Finding the right strain along [100] under uniaxial stress for a chosen density in TiAg (P4/nmm)

At which strain along [100] under uniaxial stress does the density of TiAg (P4/nmm) reach 7.607 g/cm³, within 0.005 g/cm³? Calculations with TPSS in VASP can answer this. Runs were possible at a fixed set of settings only. These were -1.5, -0.75, 0, +0.75 and +1.5 %.

The first run is at -1.5 %. It gives 7.671 g/cm³.

The current value is too high. Here the physics helps, since stretching a crystal usually lowers its density. The next setting is therefore -0.75 %. It gives 7.645 g/cm³.

A straight line through the last two runs hits the target at about +0.35 %. The nearest available setting is 0 %. It gives 7.618 g/cm³.

The value moved toward the target but stopped short. The next run, at +1.5 %, gives 7.567 g/cm³.

The runs at 0 % and +1.5 % bracket the target. The next run is at +0.75 %, between them. The result is 7.592 g/cm³.

So the search stops here. The results for 0 % and +0.75 %, which are neighbours, enclose 7.607 g/cm³. Still, neither is within the tolerance. The closer result belongs to 0 %: 7.618 g/cm³. A straight line between the two would meet the target at about +0.32 %.